This section asks which biaxial strain in the (001) plane gives NaLaTi2O6 (I-42m) a minimum direct gap of 2.17 eV, within 0.01 eV, and answers it with PBEsol calculations in GPAW. Calculations can be done at -2.4, -1.2, 0, +1.2 and +2.4 % and at no other setting.

The first value, obtained at 0 %, is 2.11 eV.

With the value too low and the direction unknown after one run, the next run is at -2.4 %. It yields 2.19 eV.

The target is bracketed by the runs at -2.4 % and 0 %. A run at -1.2 %, in between, gives 2.17 eV.

With this value the target of 2.17 eV is met, and no further run is needed.